## Finding the share of S replaced by Se at which WMoS4 (single layer) reaches a target band gap

The question is at which share of S replaced by Se the band gap of WMoS4 (single layer) reaches 2.23 eV, within 0.02 eV. This can be answered with calculations using HSE06 in VASP. For the structures themselves, a relaxation with PBEsol was done first, and these calculations start from it. Of all the settings one might want, only 0, 25, 50, 75 and 100 % can actually be computed.

A first run at 0 % comes out at 2.41 eV. The first run used a setting at one end of the range, and its value came out too high. That leaves only the settings on one side, so the next run uses 50 %. It gives 2.24 eV. This result is close enough to 2.23 eV, and the search ends after two runs.